### Target density for V3Ag2TeS6 (P-62m): search over strain along [1-100] under uniaxial stress

The aim is to find the strain along [1-100] under uniaxial stress at which V3Ag2TeS6 (P-62m) has a density of 5.445 g/cm³, to within 0.008 g/cm³. Calculations use r2SCAN in VASP. Calculations can be done at -2.4, -1.2, 0, +1.2 and +2.4 % only, which sets the resolution of the answer.

At 0 %, the first result is 5.368 g/cm³. The value so far is too low. Since stretching a crystal usually lowers its density, the next run moves to −1.2 %. It gives 5.408 g/cm³. A linear estimate from the last two runs puts the target near −2.3 %. We run at −2.4 %, the closest available setting, and obtain 5.447 g/cm³. That meets the target of 5.445 g/cm³ within the tolerance. The search ends after three runs.